Using PBE in Quantum ESPRESSO, we determine at which biaxial strain in the (11-20) plane the minimum direct gap of MgPbSeS (R3m) comes to 1.09 eV, within 0.01 eV. For this question, results exist at -2.4, -1.6, -0.8 and 0 % only.

The first run, at 0 %, gives 1.16 eV. The search began at one boundary of the settings, where the value proved too high. Moving to the only side left, it tries −0.8 % and finds 1.12 eV. A linear estimate from the last two results puts the target near −1.40 %. We run the closest available setting, −1.6 %, and obtain 1.09 eV. Since this lies within the tolerance, the search is finished.

The complete set of runs described here is given in the table that follows, in chronological order.

| strain (%) | minimum direct gap (eV) |
|---|---|
| 0 | 1.16 |
| −0.8 | 1.12 |
| −1.6 | 1.09 |